For CrTe (rock salt), the thickness of a film with (001) faces giving a mean nearest-neighbour distance of 2.8248 Å within 0.0009 Å is sought by calculation (PBE, Quantum ESPRESSO). Settings that can be run are limited to 8.6, 11.4, 14.3 and 17.2 Å.

First run at 11.4 Å: 2.8103 Å. The value is below the target, and the direction is not yet known. Second run at 14.3 Å gives 2.8177 Å.

Not yet far enough. Continuing in the same direction to 17.2 Å gives 2.8251 Å. That meets the target 2.8248 Å within tolerance. Search stopped after three runs.